Among 11 antimony-doped crystals that contain sulfur, we search for one with a change in volume per atom of 5.8 % within 0.3 %. Candidates are computed one by one using PET-OMAD-S in UPET.

From earlier calculations, the distance to the site's neighbours of every candidate is already known and is given in the following table.

```
candidate   crystal structure                                                                defect  mean distance to neighbours (Å)
CdSnS3                    R32                                            Sb-doped, cell of 40 atoms                             2.71
Hg2TeS                    R3m                                            Sb-doped, cell of 28 atoms                             2.70
Cu3AsS4                Pmn2_1                                            Sb-doped, cell of 32 atoms                             2.53
HgS                    P6_3mc                                            Sb-doped, cell of 36 atoms                             2.64
Mg2Pb4SeS5               P3m1                                            Sb-doped, cell of 36 atoms                             2.84
Co2NiS4                spinel                                            Sb-doped, cell of 28 atoms                             2.45
SnPbSeS                   R3m                                            Sb-doped, cell of 28 atoms                             2.85
ZnCdSeS                  P3m1  Sb-doped, −1.5% biaxial strain in the (0001) plane, cell of 36 atoms                             2.65
TiS2                 I4_1/amd                                            Sb-doped, cell of 24 atoms                             2.57
HfSnS4                   P2_1                                            Sb-doped, cell of 24 atoms                             2.54
TaPbS2               P6_3/mmc                                            Sb-doped, cell of 32 atoms                             2.85
```

Earlier results for antimony-doped crystals that contain sulfur indicate that those with a larger distance to the site's neighbours mostly have a smaller change in volume per atom, which is used to guide the search.

We begin with Sb-doped TiS2, obtaining 4.5 %. Since the value is too low, Sb-doped Cu3AsS4 is tried next, having a smaller distance to the site's neighbours of 2.53 Å. It yields 2.5 %. This departure for Sb-doped Cu3AsS4 shows that distance to the site's neighbours does not fully determine the outcome. We continue with the remaining candidates. A smaller distance to the site's neighbours is needed, and Sb-doped Co2NiS4 (2.45 Å) is calculated next, returning 5.8 %. With this, the crystal sought is found after three runs.